At what shear strain between [1-100] and [0001] does the mean nearest-neighbour distance of SnPbSeS (R3m) come to 2.9035 Å, within 0.0060 Å? This is settled by calculations with PET-OMat-S in UPET. Calculations are available only at 0, +2.25, +4.5 and +6.75 %.

Starting at 0 %, the result is 2.9684 Å.
The value from the first run, made at an extreme setting, exceeds the target. With the search thus confined to one side, +4.5 % follows and gives 2.8796 Å.
A linear estimate from the last two runs puts the target near +3.3 %. The closest setting available is +2.25 %, which gives 2.9067 Å.
The result meets the target of 2.9035 Å within the tolerance, so the search stops here.